### Tuning the lattice parameter a of Ba2TiPbO6 (P4/mmm) through the pressure

I ask at which pressure the lattice parameter a of Ba2TiPbO6 (P4/mmm) reaches 4.208 Å, within 0.007 Å, and answer this with PET-OMat-S calculations in UPET 0.3.1. I could only run calculations at 0, 4, 8 and 16 GPa, so the answer is restricted to these settings.

At 8 GPa, the first calculation yields 4.127 Å. At this point my result was too low. It is known that pressure usually shortens the lattice parameters, so the next setting I chose was 0 GPa, and it yielded 4.205 Å. This is close enough to 4.208 Å to meet the tolerance, and I stopped there.